The effective hole mass of crystals that contain bismuth: locating a match

Among 9 crystals that contain bismuth, which one has an effective hole mass of 2.121 mₑ (within 0.020 mₑ)? We compute candidates singly with PBE+D3(BJ) in the unnamed code.

The table below lists the band gap for each candidate, taken from earlier calculations.

| candidate | band gap (eV) |
|---|---|
| Bi2TeSeS (R3m) | 0.81 |
| LaBiI2O2 (P4mm) | 1.65 |
| TaBiC2 (P6_3mc) | 0.74 |
| Cd2Bi2BrClO4 (Pm) | 2.79 |
| Bi2SI2O (P-4m2) | 1.23 |
| InBiSe3 (R3m) | 0.65 |
| Bi4S3O3 (C2) | 0.60 |
| LiBiBr2Cl2 (Cmmm) | 2.63 |
| InBi2SbTe4S2 (Pm) | 0.38 |

Earlier results for crystals that contain bismuth show that those with a larger band gap mostly have a larger effective hole mass. We use this to guide the choice.

A first calculation for LiBiBr2Cl2 yields 0.720 mₑ.

The value lies below the target, so the next candidate has a larger band gap: Cd2Bi2BrClO4 at 2.79 eV, giving 2.112 mₑ.

With this the target 2.121 mₑ is reached, and this crystal is our answer. The search uses two runs.